# Picking a candidate from crystals that contain boron with a given Young's modulus

The question is which of 13 crystals that contain boron has a Young's modulus of 127.68 GPa, within 10.00 GPa. The Young's modulus is calculated with PET-OMat-S in UPET, one candidate at a time. The mean nearest-neighbour distance of every candidate is available from previous calculations, listed below.

```
candidate    structure  mean nearest-neighbour distance (Å)
B4As2PN          P-42m                               1.8382
NiB               Cmcm                               1.9514
HfWB              P3m1                               2.2431
B2PN               R3m                               1.6928
Al2GaBN4         I-42m                               1.7349
ScGa2InB4N8         C2                               1.7155
Zr2BC            P-3m1                               2.3924
NbB2            P6/mmm                               2.0179
CoNiB2            Amm2                               1.9453
In2BP3           I-4m2                               2.3250
Pt4B3             C2/c                               2.1062
InB6Sb7            R3m                               2.3368
CrFeB4           P-6m2                               1.8775
```

For crystals that contain boron, previous results suggest that the mean nearest-neighbour distance and the Young's modulus tend to move in opposite directions. So a candidate with a larger mean nearest-neighbour distance is likely to have a lower Young's modulus.

I started with InB6Sb7, which gives 50.30 GPa. Too low. A smaller mean nearest-neighbour distance should help, so HfWB is next, with a mean nearest-neighbour distance of 2.2431 Å, and it gives 201.94 GPa. A linear estimate from the last two results suggests a mean nearest-neighbour distance of about 2.2890 Å. Among those left, In2BP3 is closest with 2.3250 Å. Its result is 98.45 GPa. Result after three runs: no crystal found. What we computed and the rule behind the search both point to a mean nearest-neighbour distance between 2.2431 Å and 2.3250 Å for the crystal we are after. Every untried candidate falls outside that range. The closest was In2BP3, at 98.45 GPa.